**On the biaxial strain in the (010) plane required for a chosen minimum direct gap in Na5LiS6 (Amm2)**

This study identifies, by calculation, the biaxial strain in the (010) plane required for the minimum direct gap of Na5LiS6 (Amm2) to equal 2.69 eV within 0.01 eV. All runs use HSE06@PBE as implemented in GPAW. The crystal structures had previously been relaxed with PBEsol. The search is restricted to the discrete settings 0, +0.8, +1.6 and +2.4 %.

The first calculation, at 0 %, gives 2.80 eV.

The starting setting lay at the end of the available range and produced a value that was too high. Only settings on one side are thus admissible, and +0.8 %, tested next, gives 2.75 eV.

A linear estimate from the two latest runs gives approximately +1.76 %. Running at the nearest available setting, +1.6 %, yields 2.70 eV.

The target is reproduced within the tolerance, and the search terminates at this point.

The runs described above are listed below in the order in which they were carried out.

```
strain (%)  minimum direct gap (eV)
0                              2.80
0.8                            2.75
1.6                            2.70
```